**Screening of crystals that contain titanium for formation energy**

This memo describes a search among 11 crystals that contain titanium for one with a formation energy of −0.466 eV/atom, within 0.090 eV/atom. Candidates are calculated one by one with PBE in GPAW. The candidates and their mean nearest-neighbour distance, as obtained in earlier calculations, are listed in the table below.

```
candidate  structure  mean nearest-neighbour distance (Å)
KTi2BiO6      P4/mmm                                2.113
TiGa6W          C2/m                                2.681
TiO2          rutile                                1.962
HfTi2C3         C2/m                                2.188
Ti5Si3        I4/mcm                                2.556
Zr2TiVSi4       Pmmm                                2.599
TiZnSn      P6_3/mmc                                2.761
TiNbCoRu        P4mm                                2.640
TiTaMo6       P4/mmm                                2.747
HfTiTaN3        P3m1                                2.191
Ti3Zn           Pmm2                                2.812
```

For crystals that contain titanium, earlier results indicate that the formation energy is mostly higher where the mean nearest-neighbour distance is larger. This trend is used to select the next candidate.

The search begins with KTi2BiO6. Its formation energy is calculated as −2.359 eV/atom. To raise the result, the next crystal has a larger mean nearest-neighbour distance: TiGa6W, at 2.681 Å. Its calculation gives −0.149 eV/atom. The linear estimate based on the last two results corresponds to a mean nearest-neighbour distance of approximately 2.600 Å. The next candidate is therefore Zr2TiVSi4, with 2.599 Å, which gives −0.439 eV/atom. The search is therefore complete, with this crystal as the result after three runs.